This search concerns GaIn3O6 (R3): which biaxial strain in the (0001) plane gives a minimum direct gap of 0.96 eV, within 0.01 eV? Each run is a PBE calculation in VASP. Only the settings 0, +1, +2 and +3 % are available, so the search is limited to these values.

First setting: 0 %. Result: 1.25 eV. The value from the first run, made at the extreme setting, is too high. With only one direction left, we take +2 % next. The result is 1.09 eV.

From the last two runs, a linear estimate points to +3.6 %. Rounding to the nearest available setting, we run at +3 % and obtain 0.96 eV. That result is close enough to the target of 0.96 eV, and we stop after three runs.